Calculations with PBEsol in VASP were used to determine at which share of Te replaced by S the maximum zone-centre vibration frequency of SrTe (rock salt) came to 146.40 cm⁻¹, within 4.00 cm⁻¹. The calculations were restricted to the settings 0, 25, 50, 75 and 100 %, and no other values were accessible.

The first value obtained, at 100 %, was 217.68 cm⁻¹. At the outermost setting the value was too high. This left the settings on one side only, and of these 75 % was taken next. It gave 194.60 cm⁻¹. Drawing a straight line through the last two results placed the target near 23 %. The closest setting available was 25 %, and it gave 148.15 cm⁻¹. This was within the tolerance, and the search ended there.